The search is for a crystal among 10 crystals that contain chromium whose volume per atom is 13.372 Å³ within 0.500 Å³. Calculations with PBEsol in VASP 6.6.1 are done for one candidate at a time.

The following table lists the mean atomic mass of the candidates, which is known beforehand.

```json
[
  {"candidate": "CrWSi4", "structure": "C2/m", "mean atomic mass (u)": 58},
  {"candidate": "CrSb2", "structure": "Pnnm", "mean atomic mass (u)": 99},
  {"candidate": "CrWMo2B16", "structure": "P-1", "mean atomic mass (u)": 30},
  {"candidate": "CrCdTe2", "structure": "R3m", "mean atomic mass (u)": 105},
  {"candidate": "Ta2CrCN2", "structure": "P-6m2", "mean atomic mass (u)": 76},
  {"candidate": "CrWO6", "structure": "Pmm2", "mean atomic mass (u)": 41},
  {"candidate": "TiCrSiC", "structure": "R3m", "mean atomic mass (u)": 35},
  {"candidate": "CrRh3", "structure": "Cu3Au type", "mean atomic mass (u)": 90},
  {"candidate": "Cr2C", "structure": "CdI2 type", "mean atomic mass (u)": 39},
  {"candidate": "CrBC", "structure": "P-6m2", "mean atomic mass (u)": 25}
]
```

Earlier results for crystals that contain chromium indicate that those with a higher mean atomic mass mostly have a larger volume per atom, and the choice was guided by this. A first calculation for Cr2C yields 9.519 Å³. As the result is below the target, CrWSi4 was chosen next for its higher mean atomic mass (58 u). This gives 12.565 Å³. To bring the result up, CrRh3 was tried, having a higher mean atomic mass of 90 u. It gives 13.064 Å³. This is therefore the crystal that was being looked for, with the target of 13.372 Å³ met within tolerance.